Target: a minimum direct gap of 0.28 eV for Si7Ge3 (Imm2), within 0.01 eV, reached by adjusting the pressure. Each run is a PBEsol calculation in the unnamed code. No settings other than 0, 2, 4 and 6 GPa are available for runs.

At 0 GPa, the first result is 0.33 eV. An extreme setting was used first and produced a result above the target. Only one side of the range is left to search. 4 GPa gave 0.25 eV.

The last two runs, joined by a straight line, point to about 2.5 GPa. At 2 GPa, the nearest available, 0.29 eV is obtained. This is within the tolerance of the target, and the search ends.